For Na3Sc3Ga2N6 (P-6), the biaxial strain in the (0001) plane was sought at which the volume per atom equalled 13.330 Å³ to within 0.020 Å³. The volume per atom was calculated with PBEsol using VASP. No settings other than -0.8, 0, +0.8 and +1.6 % could be used for the runs.

The first run, at 0 %, gave 13.159 Å³. The current value was too low, and because stretching a crystal usually gives it more volume, the search turned to the side this implied. At +0.8 % the result was 13.324 Å³. This value satisfied the tolerance set for the target, and the search finished after two runs in total.